The aim here is to find the pressure that gives KI (rock salt) a Young's modulus of 20.7 GPa, within 0.4 GPa. All runs use PBEsol, in VASP. Runs are available only at 0, 1, 2, 3 and 4 GPa.

The search starts at 4 GPa. This gives 23.7 GPa. Too high a result at the end of the range leaves only one direction open. The first run gave such a result. The next run therefore uses 2 GPa. It yields 20.4 GPa. This result, 20.4 GPa at 2 GPa, meets the target of 20.7 GPa. The search needed two runs.